# B2PN (R3m): finding the biaxial strain in the (11-20) plane that gives the wanted maximum zone-centre phonon frequency without LO shift

I wanted the biaxial strain in the (11-20) plane at which B2PN (R3m) has a maximum zone-centre phonon frequency without LO shift of 931 cm⁻¹, to within 3 cm⁻¹. To find it, I ran GFN1-xTB in tblite 0.8.0. The only settings available for runs are -0.8, 0, +0.8 and +1.6 %.

The first run, at 0 %, gives 953 cm⁻¹. That is too high, and one run does not show which way to go, so I tried +1.6 %. It gives 917 cm⁻¹. A straight line through the last two runs reaches the target at about +0.98 %. The nearest setting available is +0.8 %, which gives 933 cm⁻¹. This meets the target of 931 cm⁻¹ within the tolerance, and I stopped after three runs.

For reference, I have collected all of these runs below in the order I ran them.

| strain (%) | max. phonon at Γ, no LO shift (cm⁻¹) |
|---|---|
| 0 | 953 |
| 1.6 | 917 |
| 0.8 | 933 |